## Finding the biaxial strain in the (010) plane that gives HfGeO4 (Cmmm) a chosen maximum zone-centre phonon frequency without LO shift

The maximum zone-centre phonon frequency without LO shift of HfGeO4 (Cmmm) is to be brought to 811.7 cm⁻¹, within 4.0 cm⁻¹, by choosing the biaxial strain in the (010) plane. PBEsol calculations in VASP are used. The possible settings are -2.4, -1.6, -0.8 and 0 %. Values between them were not calculated.

The first run, at -2.4 %, gives 862.6 cm⁻¹.

A result that is too high at an extreme setting leaves settings on one side only. The search therefore continued with -1.6 %. This run gave 838.9 cm⁻¹.

The last two runs define a straight line. It meets the target at about -0.68 %. The next run is at -0.8 %, the nearest setting. The result is 818.1 cm⁻¹.

The step went in the right direction but fell short. At 0 %, further along, the value is 800.0 cm⁻¹.

No available setting met the tolerance. The target of 811.7 cm⁻¹ lies between the results for -0.8 % and 0 %, but neither is close enough. The closer result came from -0.8 %, with 818.1 cm⁻¹. A straight line between the two results reaches 811.7 cm⁻¹ at about -0.52 %.